Finding the biaxial strain in the (001) plane that gives KLaTiO4 (P4/nmm) a chosen band gap

The band gap of KLaTiO4 (P4/nmm) is to reach 2.44 eV within 0.01 eV. The biaxial strain in the (001) plane needed is found by calculations with PBEsol in GPAW. Runs are possible only at -2, -1, 0, +1 and +2 %.

At -2 % the value is 2.50 eV. The first run used the extreme setting, and its value was too high, so only settings on one side remain. Next is -1 %, giving 2.47 eV.

The last two runs, joined by a straight line, put the target near 0.0 %. At 0 %, the closest setting available: 2.44 eV. With 2.44 eV at 0 %, the target of 2.44 eV is met after three runs.

The table lists every run in the order performed.

| strain (%) | band gap (eV) |
|---|---|
| -2 | 2.50 |
| -1 | 2.47 |
| 0 | 2.44 |